Runs at different values of the biaxial strain in the (0001) plane were performed with HSE06 in VASP in order to bring the minimum direct gap of MgZn3Se4 (P3m1) to 2.189 eV, within 0.020 eV. The crystal structures were relaxed beforehand with PBE. Runs are possible at 0, +1.5, +3 and +4.5 % only, and no other settings were considered.

A first run at 0 % gives 2.457 eV.

With the first run placed at the extreme setting and its value too high, all remaining candidates lay on one side. Of these, +1.5 % was calculated next and yielded 2.363 eV.

A straight line through the last two results reaches the target at about +4.3 %. The nearest available setting, +4.5 %, gives 2.034 eV.

Assuming a linear dependence between the last two points, the target would be reached at about +3.1 %. At +3 %, the nearest setting available, 2.191 eV is obtained.

The result therefore agrees with the target of 2.189 eV within the tolerance, so no further runs were made. In total, four runs were required.

The runs are summarized below in chronological order.

```
strain (%)	minimum direct gap (eV)
0	2.457
1.5	2.363
4.5	2.034
3	2.191
```